This search concerns Li3TaTe4O12 (P1). We want its density to come to 5.245 g/cm³, within 0.010 g/cm³, by choosing the biaxial strain in the (001) plane. Each setting is calculated with PBE in VASP. Settings in between cannot be run. The allowed settings are -2.25, -1.5, -0.75 and 0 %.

At −1.5 %, the first run gives 5.225 g/cm³. The last result was too low. The next step follows from the fact that stretching a crystal usually lowers its density. We therefore try −2.25 %. The run gives 5.277 g/cm³. Here the target of 5.245 g/cm³ lies between two neighbouring settings, −2.25 % and −1.5 %. Neither of their results is within the tolerance. Of the two, −1.5 % comes closest, at 5.225 g/cm³. Interpolating linearly, the target would be met at about −1.79 %.